# Target effective hole mass within a set of crystals of three elements

Among 14 crystals of three elements, one is sought whose effective hole mass equals 1.638 mₑ to within 0.060 mₑ. Calculations with r2SCAN in VASP 6.6.1 are made for a single candidate at a time.

The candidates and their band gap, as obtained in earlier calculations, are tabulated below.

```
candidate,structure,band gap (eV)
BaTiS3,P3m1,0.91
HfPdGe,half-Heusler,0.68
Y2Te2O,P-6m2,0.88
Ga2InAs3,I-4m2,0.47
YSc4N5,I4/m,0.43
Ga7As3P4,R3m,1.36
Mg4AsBr5,P-62m,2.40
Li12Bi3Sb,Pm-3m,0.83
AlIn2As3,Pm,0.76
Mg4As2S,P-6m2,1.07
GaInP2,Pmn2_1,1.46
TiNi2O4,spinel,1.95
MgHgTe2,P3m1,0.61
Hf3SnO8,Pm-3m,1.16
```

In earlier work on crystals of three elements, those with a larger band gap were mostly found to have a larger effective hole mass. Candidates are picked with this in mind. First to be calculated is AlIn2As3, with an effective hole mass of 0.126 mₑ. The result lies below the target. The next choice, Mg4AsBr5, has a larger band gap of 2.40 eV and gives 1.779 mₑ. The result lies above the target. The next choice, TiNi2O4, has a smaller band gap of 1.95 eV and gives 1.606 mₑ. With this the search is complete after three runs: this is the crystal required.